The density of crystals of the WC type compared with a target value

Sought: a crystal among 11 crystals of the WC type whose density is 18.88 g/cm³, within 0.40 g/cm³. The density is obtained with PBE in the unnamed plane-wave code, for one candidate at a time.

The mean atomic mass of each candidate is already known and is listed below.

| candidate | mean atomic mass (u) |
|---|---|
| WTe | 155.7 |
| BeS | 20.5 |
| HfC | 95.3 |
| TiC | 29.9 |
| FePt | 125.5 |
| SiN | 21.0 |
| BeSb | 65.4 |
| TaOs | 185.6 |
| ZrC | 51.6 |
| KOs | 114.7 |
| BaBr | 108.6 |

Earlier results for crystals of the WC type show that those with a higher mean atomic mass mostly have a higher density. This was used to guide the choice of candidates. The search begins with FePt, which gives 14.78 g/cm³. Since the value is too low, a candidate with a higher mean atomic mass is chosen. WTe (155.7 u) gives 13.13 g/cm³. Against expectation, WTe gives a value further from the target. The mean atomic mass thus does not account for everything, and further candidates are calculated. With the result too low, TaOs is taken next, as its mean atomic mass of 185.6 u is higher. It gives 19.03 g/cm³. The target of 18.88 g/cm³ is matched within the tolerance by this crystal, and the search was closed after three runs.